Here is the search for an effective hole mass of 0.528 mₑ, within 0.030 mₑ, among 12 crystals of three elements. The effective hole mass was calculated for one candidate at a time, with PBE+D3 in Quantum ESPRESSO. Bear in mind that the structures were relaxed with a different method, PBE+D3(BJ), before these runs.

Earlier calculations already give us the minimum direct gap for every candidate, listed here:

```
candidate  structure  minimum direct gap (eV)
Al2SeS         P-6m2                      2.4
Al4Se3S         P3m1                      2.2
GaInSe2       P6_3mc                      0.4
MgZnCl4         P2/m                      4.5
GaInSe2          R3m                      0.3
In4Se3S         P3m1                      0.4
Sb4Te3Se3     Pmn2_1                      0.4
ZnSiN2           R3m                      0.7
B2PN            Cmm2                      0.9
Mg2IBr3         P3m1                      3.0
GaInS2        P6_3mc                      1.0
In2SeS         P-3m1                      0.6
```

Among crystals of three elements, a larger minimum direct gap usually goes with a larger effective hole mass, at least in earlier results. That steered which candidates I picked.

GaInS2 was calculated first and gave an effective hole mass of 0.313 mₑ. Too low, so I moved to a crystal with a larger minimum direct gap, namely Al4Se3S (2.2 eV), which gave 0.463 mₑ. A linear estimate from the last two points suggests a minimum direct gap of roughly 2.7 eV. The closest remaining candidate is Mg2IBr3 at 3.0 eV, which gave 0.582 mₑ. Going by a straight line through the last two results, the target should lie at a minimum direct gap near 2.6 eV. I chose Al2SeS (2.4 eV), the closest of those not yet tried, and got 0.508 mₑ. So this is the crystal in question, and the search ended after four runs.